Which strain along [001] under uniaxial stress gives WMo3Te8 (Imm2) a density of 8.027 g/cm³? The tolerance is 0.008 g/cm³. Runs with rev-vdW-DF2 in VASP 6.6.1 settle this. Only the settings 0, +1.2, +2.4 and +3.6 % are available for runs.

A first calculation at 0 % yields 8.139 g/cm³. The result up to now is too high. The relevant fact is that stretching a crystal usually lowers its density. This points toward +2.4 %. At +2.4 % the value is 8.027 g/cm³. The result matches the target of 8.027 g/cm³ within the tolerance. The search stops after two runs.